The aim is to find the uniaxial strain along x that gives Rb2PdP2 (Cmcm) a volume per atom of 27.73 Å³, to within 0.02 Å³. Runs with PBEsol in the unnamed code settle the question. Runs are available only at the following settings: -0.94, -0.78, 0 and +3.25 %.

Starting at 0 %, the calculation gives 28.00 Å³. At this point the value is too high. We know that stretching a crystal usually gives it more volume. Following that, the next choice is −0.94 %, and the result is 27.73 Å³. The result lies within the tolerance, and the search is finished.